# Search over biaxial strain in the (110) plane for a target minimum direct gap in TiO2 (I4_1/amd)

At which biaxial strain in the (110) plane does TiO2 (I4_1/amd) attain a minimum direct gap of 2.390 eV, within 0.010 eV? The question was addressed by a series of PBEsol calculations in Quantum ESPRESSO. Calculations are available only at 0, +1.5, +3 and +4.5 %.

At 0 %, the first calculation yielded 2.440 eV. The first run was made at the extreme end of the available settings, and its result was too high. Only settings on one side therefore remain, and +3 % was taken next. It gave 2.320 eV. Joining the last two results by a straight line puts the target at roughly +1.2 %. At +1.5 %, the nearest available setting, the result was 2.393 eV. This is within the tolerance of the target, and the search was ended after three runs.